The density of NiSi2 (fluorite) as a function of pressure

We searched for the pressure that brings the density of NiSi2 (fluorite) to 4.78 g/cm³ within 0.01 g/cm³, calculating each setting with PBE in CP2K. Calculations are available only at 0, 2, 4, 6 and 8 GPa, so the answer is limited to these settings.

We started at 8 GPa, which gives 4.96 g/cm³. The value so far is too high, and since pressure raises the density, the next run moved to 6 GPa, which gave 4.91 g/cm³. The last two runs, joined by a straight line, suggest roughly 0.8 GPa, and the nearest setting we could use, 0 GPa, yields 4.72 g/cm³. A straight line through the last two runs reaches the target at about 1.9 GPa. The nearest available setting is 2 GPa, which gives 4.78 g/cm³. The result falls within the tolerance, so no further runs are needed. In total the search took four runs.